Tuning the band gap of Cs2TiCl6 (Fm-3m) by pressure

This section determines the pressure for which Cs2TiCl6 (Fm-3m) has a band gap of 4.76 eV, with a tolerance of 0.03 eV. The calculations were done with VASP 6.6.1 at the G0W0@PBEsol level. The input structures were relaxed with PBEsol prior to this work. Settings other than 0, 1.5, 3 and 6 GPa cannot be run.

At 0 GPa, the calculated value is 4.96 eV.

Run 1 was made at an extreme setting. Its result exceeds the target, which leaves the settings on one side as the only candidates. 1.5 GPa follows and yields 4.75 eV. The deviation from the target is within the tolerance, which ends the search.